# Finding the share of Cu replaced by Zn that gives AlGaCu2S4 (I-42m) a wanted lattice parameter c

At which share of Cu replaced by Zn does the lattice parameter c of AlGaCu2S4 (I-42m) reach 10.6501 Å, within 0.0030 Å? This is answered with r2SCAN calculations in the unnamed code. Only the following settings can be run: 0, 6.25, 10 and 25 %.

Starting at 0 %, the value comes out as 10.7034 Å.
First run: extreme setting, value too high. Only the settings on one side remain, so 10 % comes next. Result: 10.6433 Å.
The runs at 0 % and 10 % lie on either side of the target. We choose 6.25 % between them and obtain 10.6599 Å.
No available setting meets the tolerance. The target 10.6501 Å falls between the results of the neighbouring settings 6.25 % and 10 %. Of these, 10 % comes closest, at 10.6433 Å. Drawing a straight line between the two results, the target would be reached at about 8.5 %.